## Target product of resistivity and mean free path of Pd (fcc): search over pressure

At which pressure does the product of resistivity and mean free path of Pd (fcc) reach 4.231 ×10⁻¹⁶ Ω m², within 0.020 ×10⁻¹⁶ Ω m²? This is determined by calculations with PBE in GPAW 26.7.0. No settings other than 0, 5, 10 and 20 GPa were considered in the calculations.

First, a run at 0 GPa is performed, giving 4.331 ×10⁻¹⁶ Ω m². The extreme setting used first gave too high a value. Consequently, only the settings on one side were left to be tried, and the run with 10 GPa followed, yielding 4.150 ×10⁻¹⁶ Ω m². The last two runs, joined by a straight line, place the target at about 5.5 GPa. At 5 GPa, the nearest setting available, 4.232 ×10⁻¹⁶ Ω m² is obtained. The target 4.231 ×10⁻¹⁶ Ω m² is thereby reached within the tolerance, and no further runs were made.